Selecting from crystals of three elements by minimum direct gap

This search looks through 11 crystals of three elements for a minimum direct gap of 1.83 eV, within 0.20 eV. I ran DD-RSH-CAM calculations in VASP 6.6.1 for one candidate after another. Structural relaxation was done separately, with HSE06, before these runs.

The candidates and their known mean atomic mass are as follows.

```json
[
  {"candidate": "MgSiAs2 (I-42d)", "mean atomic mass (u)": 51},
  {"candidate": "MgSiO3 (R-3)", "mean atomic mass (u)": 20},
  {"candidate": "SrWO4 (I4_1/a)", "mean atomic mass (u)": 56},
  {"candidate": "SrSnO3 (R-3c)", "mean atomic mass (u)": 51},
  {"candidate": "SrZrO3 (R-3c)", "mean atomic mass (u)": 45},
  {"candidate": "Al5Sb3Te3 (Pmm2)", "mean atomic mass (u)": 80},
  {"candidate": "LaAuO2 (Pnnm)", "mean atomic mass (u)": 92},
  {"candidate": "TiSnO4 (I-4m2)", "mean atomic mass (u)": 38},
  {"candidate": "Li4IN (R-3m)", "mean atomic mass (u)": 28},
  {"candidate": "CaSiAs2 (I-42d)", "mean atomic mass (u)": 55},
  {"candidate": "SrSiAs2 (I-42d)", "mean atomic mass (u)": 66}
]
```

Earlier results for crystals of three elements link the two properties: a higher mean atomic mass mostly means a smaller minimum direct gap. I pick the candidate accordingly.

I started with SrWO4 and obtained 7.78 eV. Since the value exceeds the target, I took Al5Sb3Te3, whose mean atomic mass is higher at 80 u. The result was 1.57 eV. The result is below the target. Next came SrSiAs2, with a lower mean atomic mass of 66 u, which gave 1.69 eV. That matches the target of 1.83 eV within the tolerance, so this is the crystal I was after.